Finding the pressure that gives Al4P2TeSe (Fmm2) a target density

Which pressure brings the density of Al4P2TeSe (Fmm2) to 3.859 g/cm³, within 0.030 g/cm³? Calculations with PBEsol in GPAW can answer this. Runs are possible at 0, 1.5, 3 and 6 GPa and at no other settings.

At 0 GPa, the calculation gives 3.762 g/cm³. Because pressure raises the density, and the current value is too low, the appropriate next step is 1.5 GPa. The run there gives 3.914 g/cm³. Neither 0 GPa nor 1.5 GPa gives a result within the tolerance, although the target of 3.859 g/cm³ lies between their results and the two are neighbouring settings. The search therefore ends with no match. The better of the two is 1.5 GPa, at 3.914 g/cm³, and a straight line between the results would meet the target near 1.0 GPa.